For AlGa2P3 (I-4m2), the biaxial strain in the (001) plane required for a density of 3.529 g/cm³ within 0.005 g/cm³ is located by successive PBE runs in ABINIT 10.8.3. Calculations are available only at the following settings: -2.4, -1.6, -0.8 and 0 %.

The first run, at 0 %, gives 3.433 g/cm³. It is known that stretching a crystal usually lowers its density. As the value so far is too low, the search moves to −1.6 %, which gives 3.497 g/cm³. Taking the last two results as linear gives about −2.40 % for the target. The nearest available setting is −2.4 %, with 3.530 g/cm³. This meets the target of 3.529 g/cm³ within tolerance, and the search stops.